The linear thermal expansion coefficient at 300 K of crystals with the Heusler structure: finding a match to a target

With PBEsol in VASP, the linear thermal expansion coefficient at 300 K of 14 crystals with the Heusler structure is calculated in turn to find one within 0.4 ×10⁻⁶/K of 10.2 ×10⁻⁶/K.

Earlier calculations give the shear modulus of each candidate:

| candidate | shear modulus (GPa) |
|---|---|
| ScAlNi2 | 63.51 |
| TiInAu2 | 24.53 |
| Al2CuRh | 55.27 |
| HfInAu2 | 30.41 |
| ScPd2Sn | 35.59 |
| AlGaCo2 | 96.73 |
| ScGaAg2 | 21.34 |
| TiAlRu2 | 100.54 |
| LuInCu2 | 46.39 |
| ScGaNi2 | 54.37 |
| ScInNi2 | 58.50 |
| YPd2Pb | 25.94 |
| ZrInAu2 | 31.61 |
| LiAg2Ge | 27.12 |

In earlier results for crystals with the Heusler structure, shear modulus and linear thermal expansion coefficient at 300 K mostly move in opposite directions, a higher shear modulus coming with lower values of linear thermal expansion coefficient at 300 K. The next candidate is chosen accordingly.

For TiInAu2, the first candidate, the linear thermal expansion coefficient at 300 K is 14.7 ×10⁻⁶/K.

This is above the target. A candidate with a higher shear modulus should help, and ScGaNi2 has one, at 54.37 GPa. Its result is 14.0 ×10⁻⁶/K.

This is more than the target, which points toward a higher shear modulus. ScAlNi2, with 63.51 GPa, gives 12.3 ×10⁻⁶/K.

The value is too high, so AlGaCo2 is tried next for its higher shear modulus of 96.73 GPa. It gives 10.2 ×10⁻⁶/K.

This is the crystal that was looked for, and the search ends.